### Biaxial strain in the (0001) plane as a control on the density of Mo4Te2SeS5 (P3m1)

The target is a density of 6.523 g/cm³ for Mo4Te2SeS5 (P3m1), within 0.020 g/cm³. We calculate with rev-vdW-DF2 in Quantum ESPRESSO 7.5 to locate the biaxial strain in the (0001) plane that gives it. Runs are available at -4.5, -3, -1.5 and 0 % and at no other setting.

A first calculation at 0 % gives 6.090 g/cm³. The value so far is too low. Since stretching a crystal usually lowers its density, the search moves to -1.5 %, which gives 6.238 g/cm³. Drawing a straight line through the last two results places the target near -4.4 %. We take -4.5 %, the nearest setting we can use, and obtain 6.534 g/cm³. This is within the tolerance, so the search ends.